### Search over biaxial strain in the (001) plane for a chosen mean nearest-neighbour distance of HfNiGe (half-Heusler)

Calculations with PET-OMat-S in UPET are used to find the biaxial strain in the (001) plane at which HfNiGe (half-Heusler) has a mean nearest-neighbour distance of 2.495 Å, within 0.002 Å. The workflow accepts -3.6, -2.4, -1.2 and 0 % as settings and no others.

At −1.2 %, the first run yields 2.519 Å. It is known that stretching a crystal usually moves its atoms apart. As the value so far is too high, −3.6 % is the appropriate next setting. It yields 2.495 Å. The target of 2.495 Å is met within the tolerance after two runs.